# Mg4TiSiO8 (P3m1): adjusting share of O replaced by F to reach a target maximum gap near the Fermi level

Target: a maximum gap near the Fermi level of 4.16 eV for Mg4TiSiO8 (P3m1), with a tolerance of 0.02 eV. The setting to vary is the share of O replaced by F, and the calculations use PBEsol in VASP. We can only run the calculations at 0, 4.17, 6.25 and 12.5 %.

The search opens with a run at 0 %, which gives 4.52 eV. The value from the first run, made at the extreme setting, is too high. With only one direction left, we take 6.25 % next. The result is 4.32 eV. The linear estimate from the last two runs puts the target near 11.3 %. We run at 12.5 %, the closest setting available, and get 4.15 eV. This is within the tolerance, so the search ends here.